**Finding the pressure that gives Tc (hcp) a chosen Fermi velocity**

Our task is to find the pressure at which Tc (hcp) has a Fermi velocity of 5.09 ×10⁵ m/s, within 0.02 ×10⁵ m/s. Calculations with PBE, run in SIESTA, will answer it. We can carry out runs at 0, 5, 10 and 20 GPa and at no other settings.

The first run, at 0 GPa, gives 5.04 ×10⁵ m/s. An extreme setting was used first, and it produced a value below what we want. The search can only go one way from there. The next run, with 10 GPa, gives 5.28 ×10⁵ m/s.

With the target between the values at 0 GPa and 10 GPa, the next setting is 5 GPa. There we find 5.16 ×10⁵ m/s. The target of 5.09 ×10⁵ m/s lies between the results for 0 GPa and 5 GPa, two neighbouring settings, but neither result is within the tolerance. The closer of the two is 0 GPa, with 5.04 ×10⁵ m/s. A straight line between the two results reaches the target at about 2.1 GPa.